Search among crystals of space group I-42d for a given Debye temperature

Among 15 crystals of space group I-42d, a crystal with a Debye temperature of 290.2 K, within 30.0 K, was sought. Candidates were calculated one after another with PBEsol in VASP.

The following table gives the mean nearest-neighbour distance of the candidates, as found in earlier calculations.

| candidate | mean nearest-neighbour distance (Å) |
|---|---|
| MgSiN2 | 1.84 |
| Si2GeC | 2.04 |
| AgAsN2 | 1.94 |
| CuInS2 | 2.33 |
| LiBS2 | 2.05 |
| InAgSe2 | 2.61 |
| MgTiN2 | 1.96 |
| CdSnP2 | 2.53 |
| Ga2SbP | 2.44 |
| B2TeC | 1.84 |
| LiGaTe2 | 2.65 |
| CaSiN2 | 1.92 |
| BeSnSb2 | 2.54 |
| NaBO2 | 1.69 |
| Mg2ZrO4 | 1.97 |

The choice of candidates followed earlier results for crystals of space group I-42d, in which a larger mean nearest-neighbour distance mostly came with a lower Debye temperature.

Calculation began with B2TeC, whose Debye temperature came out at 718.0 K.

The result exceeded the target, and Ga2SbP, whose mean nearest-neighbour distance was 2.44 Å, was chosen for its larger mean nearest-neighbour distance. It gave 325.5 K.

A linear estimate through the last two results suggested a mean nearest-neighbour distance near 2.49 Å. The nearest remaining candidate, CdSnP2 at 2.53 Å, yielded 283.4 K.

The result matched the target of 290.2 K within the tolerance, so this crystal was the one sought.